# Control of the volume per atom of ScGaB2N4 (P-42m) by the strain along [110] under uniaxial stress

Using PBEsol in VASP, we determine the strain along [110] under uniaxial stress at which ScGaB2N4 (P-42m) attains a volume per atom of 8.989 Å³, to within 0.006 Å³. We compute this quantity only at -0.8, 0, +0.8 and +1.6 %.

We start at 0 % and obtain 8.909 Å³.

The value so far is too low. Since stretching a crystal usually gives it more volume, the next run uses +0.8 %, which gives 8.950 Å³.

A straight line through the last two runs reaches the target at about +1.56 %. The nearest available setting, +1.6 %, gives 8.989 Å³.

The result meets the tolerance, and no further runs are needed.

For reference, the table below gives each run in chronological order.

```
strain (%)  volume per atom (Å³)
0                          8.909
0.8                        8.950
1.6                        8.989
```